### Finding a target Young's modulus among crystals of three elements

Among 14 crystals of three elements, we look for one that reaches a Young's modulus of 44 GPa, within 10 GPa, calculating each candidate with MACE-MPA-0+D3(BJ) in MACE. We know the volume per atom of each candidate from earlier calculations, and the table shows these values.

| candidate | volume per atom (Å³) |
|---|---|
| Hf2Se3S (P3m1) | 23.3 |
| Mg4ZnO5 (I4/mmm) | 9.5 |
| CaSO4 (F-43m) | 25.4 |
| ScAl5N6 (R32) | 10.2 |
| AlGa2N3 (Imm2) | 11.1 |
| Mg3ZnSe4 (P3m1) | 25.3 |
| CsRbO2 (Pmmm) | 24.8 |
| In2SeS (Pmn2_1) | 24.7 |
| Sc4GaN5 (R-3m) | 10.8 |
| LaLuS3 (P2_1/m) | 24.7 |
| Li7Cu2N3 (R-3m) | 10.5 |
| SnPbI6 (R3) | 41.5 |
| HfGeO4 (P-42_1m) | 10.9 |
| YTaO4 (C2/m) | 15.5 |

To choose among the candidates, the search uses what earlier results show for crystals of three elements, namely that a larger volume per atom mostly comes with a lower Young's modulus.

The search starts with SnPbI6, whose Young's modulus comes out as 12 GPa. The value falls short, so the search moves to a smaller volume per atom. CaSO4, at 25.4 Å³, returns 13 GPa. The result lies below the target. We therefore turn to Hf2Se3S, whose volume per atom of 23.3 Å³ is smaller, and obtain 60 GPa. Since the value is too high, we choose LaLuS3, with a larger volume per atom of 24.7 Å³. The calculation gives 65 GPa. Here the rule of thumb fails: LaLuS3 moves away from the target, which shows that the volume per atom is only part of the picture. Since the value is too high, we choose Mg3ZnSe4, with a larger volume per atom of 25.3 Å³. The calculation gives 49 GPa. This crystal is therefore the one the search looks for.